Using GPAW 26.7.0 and LDA, we search for the biaxial strain in its plane at which CdSn5O6 (single layer) reaches a minimum direct gap of 1.479 eV within 0.010 eV. These values were computed on structures relaxed beforehand with r2SCAN. Calculations are available only at the following settings: -1.6, -0.8, 0, +0.8 and +1.6 %.

Starting at 0 %, the calculation yields 1.452 eV. Because the result is too low and one run gives no direction, we add a run at +0.8 %, which yields 1.512 eV. Since 0 % and +0.8 % are neighbours and their results straddle 1.479 eV without either falling within the tolerance, no available setting fits. The best we can do is 0 %, at 1.452 eV. Drawing a straight line between the two results, the target is reached at about +0.36 %.